My aim was a crystal with an effective electron mass of 0.37 mₑ, within 0.01 mₑ, chosen from 12 crystals that contain cadmium. I calculated each candidate's effective electron mass in turn with WC in GPAW. Here is the band gap of each candidate, as found in earlier calculations.

| candidate | structure | band gap (eV) |
|---|---|---|
| CdCl2 | rutile | 2.5 |
| MgCd2Te3 | P3m1 | 1.0 |
| MgCd2S3 | P3m1 | 1.5 |
| Zn3CdSe2S2 | P3m1 | 0.7 |
| Zn3CdSe3S | R3m | 1.1 |
| BeCdSi2As4 | I-4 | 1.0 |
| Al2CdS4 | spinel | 2.5 |
| Rb2CdHgF6 | Fm-3m | 1.7 |
| Cd2HgF6 | P-3m1 | 1.9 |
| ZnCd2F6 | P-3m1 | 2.8 |
| MgCd2F6 | P-3m1 | 3.4 |
| MgZnCdSe3 | P3m1 | 0.9 |

Earlier results for crystals that contain cadmium show that those with a larger band gap mostly have a larger effective electron mass, and I used this to guide my choice.

The search opens with Zn3CdSe2S2, whose effective electron mass turns out to be 0.11 mₑ.

The value is too low, so the next candidate has a larger band gap: CdCl2, at 2.5 eV, giving 0.31 mₑ.

A straight line through the last two results puts the target at a band gap of about 3.0 eV. Of the remaining candidates, ZnCd2F6 comes nearest (2.8 eV), and it gives 0.38 mₑ.

With this, the search is over: this crystal is the one I was after.